Finding the share of Ge replaced by C that gives Ge (diamond) a chosen Young's modulus

For Ge (diamond), a Young's modulus of 1158.73 GPa is targeted, with a tolerance of 50.00 GPa. The share of Ge replaced by C is varied, and each setting is calculated with GFN1-xTB in tblite. The calculations are available only at the following settings: 0, 12.5, 50, 75 and 100 %.

The initial setting is 50 %. It gives 265.14 GPa. This value is too low. A single run does not show which way to go, so a second run is made at 100 %. It gives 1155.53 GPa. This value is within the tolerance. The search ends after two runs.